### Thickness of a film with (001) faces as a control on the density of states near the Fermi level of Rh (fcc)

For Rh (fcc), the question is which thickness of a film with (001) faces yields a density of states near the Fermi level of 1.45 states/eV per atom within 0.01 states/eV per atom. Calculations with WC, carried out in Quantum ESPRESSO, provide the answer. Before these calculations, the crystal structures had been relaxed with PBE. Calculations are available only at the following settings: 5.7, 11.5, 17.2 and 23 Å.

Starting at 17.2 Å, the result is 1.47 states/eV per atom. As the result is too high and the direction of change is not yet known, a second calculation at 11.5 Å follows, giving 1.51 states/eV per atom. Since the value moved in the wrong direction, we turn to 23 Å, on the opposite side, which gives 1.45 states/eV per atom. The value falls within the tolerance, and the search stops here, having used three runs.